This section records a search for the strain along the line at right angles to a shortest lattice vector under uniaxial stress that brings the film height of BiSb3Te3Se3 (single layer) to 7.486 Å, with a tolerance of 0.005 Å. All runs use PBE+D3(BJ) in SIESTA. Calculations are available only at the following settings: 0, +1, +2 and +3 %.

At +3 %, the first run yields 7.392 Å. The first run was made at a setting at one end of the range, and its value was too low, so only settings on one side remain. The next run therefore uses +2 %, which gives 7.423 Å. On a straight line through the two latest runs, the target falls at about 0.0 %. At 0 %, the nearest setting, the value is 7.485 Å. This value is acceptable, being within the tolerance, and the search concludes with three runs in all.